At which share of Ni replaced by Pt does Ta2Ni (I4/mcm) have a transverse speed of sound of 2.350 km/s, within 0.004 km/s? To be answered by PET-OMat-S calculations in UPET. Runs are available only at 0, 25, 50, 75 and 100 %.

At 75 %: 2.340 km/s. Below target, direction unknown from one point. Second run at 50 % gives 2.327 km/s. A line through the last two results gives about 94 %. Nearest setting is 100 %, result 2.350 km/s. This is within the tolerance around the target of 2.350 km/s, so the search ends here after three runs.